**Finding a specified electronic permittivity among crystals of space group F-43m that contain fluorine**

We look for a crystal among 10 crystals of space group F-43m that contain fluorine whose electronic permittivity is 1.91, to within 0.09. Each candidate is calculated separately with PBE, using VASP. The following table gives, for each candidate, the band gap as found in earlier calculations.

```
candidate,band gap (eV)
RbNaTiF6,4.755
MgSc4ZnN4F4,1.849
CsRbGeF6,5.971
MgSc2N2F2,2.160
BaBIF4,4.896
CsRbSiF6,6.883
CsKGaAgF6,2.432
KAgGeF6,2.221
KAgSnF6,1.672
NaTiTlF6,3.751
```

Earlier results for crystals of space group F-43m that contain fluorine show that those with a larger band gap mostly have a lower electronic permittivity. This guides the choice of the next candidate.

1. Run 1: CsKGaAgF6, which gives 2.46.
2. That is too high, so a crystal with a larger band gap is next: NaTiTlF6, with a band gap of 3.751 eV. It gives 2.43.
3. The result is above the target. We therefore choose a candidate with a larger band gap, namely RbNaTiF6 (4.755 eV), and obtain 2.09.
4. The last two results, on a straight line, point to a band gap of roughly 5.287 eV. Among those left, BaBIF4 is closest (4.896 eV). Result: 2.82.
5. The result for BaBIF4 moved away from the target, against the rule of thumb. So the band gap is not all that counts. We continue the search. Since we are above the target, we move to a larger band gap. CsRbSiF6, at 6.883 eV, gives 1.92.

Hence this crystal is the one we set out to find, and the search ends.